Picking a crystal by its elastic constant C12 from crystals of two elements

One of 12 crystals of two elements is wanted whose elastic constant C12 is 105.02 GPa within 7.00 GPa. The elastic constant C12 comes from RPBE runs in SIESTA, one crystal per run.

The mean nearest-neighbour distance of each candidate is known from earlier calculations:

| candidate | mean nearest-neighbour distance (Å) |
|---|---|
| ZnTe (zinc blende) | 2.71 |
| GaP (wurtzite) | 2.42 |
| ZnTe (wurtzite) | 2.71 |
| GaAs (Pa-3) | 2.49 |
| TaGe (zinc blende) | 2.55 |
| MgPb3 (P-6m2) | 3.38 |
| FePt (CsCl type) | 2.67 |
| HfAs (rock salt) | 2.75 |
| WC (zinc blende) | 2.04 |
| TiC (zinc blende) | 2.06 |
| ZrC (rock salt) | 2.37 |
| GeSn (zinc blende) | 2.74 |

Among crystals of two elements, a larger mean nearest-neighbour distance has mostly gone with a lower elastic constant C12 in earlier results, and the search uses this. Starting with GaAs, the elastic constant C12 comes out at 27.83 GPa. Below the target. Next is TiC, whose mean nearest-neighbour distance is smaller at 2.06 Å, with a result of 146.94 GPa. The linear estimate is a mean nearest-neighbour distance of about 2.21 Å. Of the remaining candidates, ZrC comes closest with 2.37 Å, and it gives 101.41 GPa. ZrC meets the target with 101.41 GPa, after three runs.